# Choosing pressure to set the volume per atom of Ba2TaBiO6 (P4/mmm)

Using PBE in VASP 6.6.1, I look for the pressure at which Ba2TaBiO6 (P4/mmm) reaches a volume per atom of 15.96 Å³, within 0.07 Å³. I can run calculations only at the following settings: 0, 3, 6 and 12 GPa.

At 12 GPa, the result is 14.98 Å³.

Result so far: too low. It is known that pressure lowers the volume per atom, which points to 3 GPa. That run gives 15.94 Å³.

This result lies within the tolerance of the target, and I stop after two runs.